Which pressure brings the mean nearest-neighbour distance of In2SbAs (P-4m2) to 2.71 Å, within 0.01 Å? The answer is sought with RPBE in SIESTA 5.4.2. Calculations are available only at the following settings: 0, 1.5, 3 and 4.5 GPa.

A first calculation at 0 GPa yields 2.80 Å. The value so far is too high. Since pressure usually brings the atoms closer together, the next run moves to 1.5 GPa, which gives 2.76 Å. The linear estimate from the last two runs is about 3.4 GPa. We take 3 GPa, the nearest setting available, and obtain 2.73 Å. From the last two runs, a linear estimate gives about 4.0 GPa. The closest available setting, 4.5 GPa, yields 2.71 Å. That falls within the tolerance, which ends the search. It took four runs in total.